**Finding the share of Rb replaced by Cs that gives Rb3AuGe4 (Pmmn) a chosen volume per atom**

This example asks at which share of Rb replaced by Cs the volume per atom of Rb3AuGe4 (Pmmn) equals 32.2 Å³, to within 0.1 Å³. We answer it by calculations in Quantum ESPRESSO with PBEsol. Calculations are available only at the following settings: 0, 16.7, 50, 83.3 and 100 %.

The first run, at 100 %, gives 35.0 Å³. Since the first run already sat at one end of the range of settings and its value was too high, the remaining candidates all lie on one side of it. Of these, 83.3 % comes next, and it gives 34.5 Å³. A linear estimate from the last two runs puts the target at about 6 %. The nearest setting we can use is 0 %, and it gives 32.2 Å³. This is within the tolerance of the target, so the search ends here.

The runs described above are set out in the next table, in the same order in which they were carried out.

| share replaced (%) | volume per atom (Å³) |
|---|---|
| 100 | 35.0 |
| 83.3 | 34.5 |
| 0 | 32.2 |